For BaNa3LuSe4 (P-43m), the strain along [001] under uniaxial stress giving a volume per atom of 33.06 Å³, within 0.01 Å³, was sought. The runs used PET-MAD-S 1.6 in UPET. Runs were available for 0, +0.5, +1 and +1.5 %, and only for these.

At +0.5 %, the starting point, the result was 33.02 Å³. +1 % was run next and gave 33.06 Å³. It lay on the side indicated by physics, since stretching a crystal usually gives it more volume and the value so far had been too low. The result lay within the tolerance of the target, so no further runs were made.